Searching nitrogen-doped crystals for a given maximum gap near the Fermi level

The target is a maximum gap near the Fermi level of 3.7 eV, with a tolerance of 0.1 eV, among 13 nitrogen-doped crystals. Each candidate is calculated separately with LDA in VASP. For each candidate, the change in volume per atom from earlier calculations is as follows.

| candidate | crystal structure | defect | change in volume (%) |
|---|---|---|---|
| Si4SnC5 | P3m1 | N-doped, cell of 40 atoms | −0.47 |
| HfSiC2 | R3m | N-doped, cell of 28 atoms | −0.73 |
| SbPO5 | C2/c | N-doped, cell of 28 atoms | 0.68 |
| CaHf2O5 | Cmcm | N-doped, cell of 32 atoms | 0.63 |
| SrCaO2 | R-3m | N-doped, cell of 28 atoms | 0.76 |
| Zr3HfO8 | Pmm2 | N-doped, cell of 24 atoms | 0.61 |
| ZrTi2Pb3O9 | Pmm2 | N-doped, cell of 30 atoms | 1.17 |
| MgZn3O4 | Amm2 | N-doped, cell of 32 atoms | 0.08 |
| MgZn4CdO6 | P3m1 | N-doped, cell of 36 atoms | 0.00 |
| LiAlC2O6 | R-3 | N-doped, cell of 40 atoms | 0.68 |
| Al2CS | R3m | N-doped, −2% biaxial strain in the (0001) plane, cell of 28 atoms | −0.56 |
| CsAlO2 | Fd-3m | N-doped, cell of 32 atoms | 0.93 |
| Li2Si2O5 | Ccc2 | N-doped, cell of 36 atoms | 0.60 |

Earlier results for nitrogen-doped crystals show that those with a larger change in volume per atom mostly have a larger maximum gap near the Fermi level. That guides the choice of the next candidate. For N-doped Zr3HfO8, the first candidate, the result is 2.8 eV. To bring the value up, the next candidate has a larger change in volume per atom: N-doped CsAlO2 (0.93 %). The result is 3.7 eV. The value is acceptably close to 3.7 eV, which makes this crystal the answer.